This section identifies which of 14 crystals of four elements has a mean nearest-neighbour distance of 2.8654 Å, within 0.0400 Å. We calculated candidates one by one with PET-MAD-S 1.6 in UPET 0.3.1. The table lists the mean atomic mass of each candidate, which was already known.

```
candidate   structure  mean atomic mass (u)
CdHg2SnTe4       Pmmm                 142.8
Sn4Te2SeS        P2/m                 105.1
CaZn2SbP         Pmmm                  64.7
BaHfSb2S2        P4mm                 103.9
SnPbCl2F2        P4mm                  72.5
BaCa3Cl4F4       I4mm                  39.6
Y3Ag3SiPb2      P-62m                 114.8
ScNbGe2O6        Amm2                  37.9
GaSb2AsP2       I-4m2                  75.0
LiScBr2N2      P2_1/c                  40.0
Zn2CdHgSe4       Pmm2                  95.0
ScAl2GaN4        P3m1                  28.1
Ag2HgSnSe4      I-42m                 106.4
Ti2NbMoN4        Cmmm                  42.6
```

The choice of candidates followed a trend from earlier results for crystals of four elements. In these, the mean atomic mass and the mean nearest-neighbour distance mostly rise together.

The first candidate is BaCa3Cl4F4. Its mean nearest-neighbour distance is 2.5919 Å.

The result falls short of the target. SnPbCl2F2, with its higher mean atomic mass of 72.5 u, gives 2.6780 Å.

The value is too low. The next candidate, Zn2CdHgSe4, has a higher mean atomic mass of 95.0 u and gives 2.5166 Å.

The result for Zn2CdHgSe4 runs against the expected trend. So the mean atomic mass does not fully determine the outcome. To raise the result, we chose Y3Ag3SiPb2, whose mean atomic mass is higher (114.8 u). This gives 2.8648 Å.

The result is within the tolerance, so the search ends with this crystal after four runs.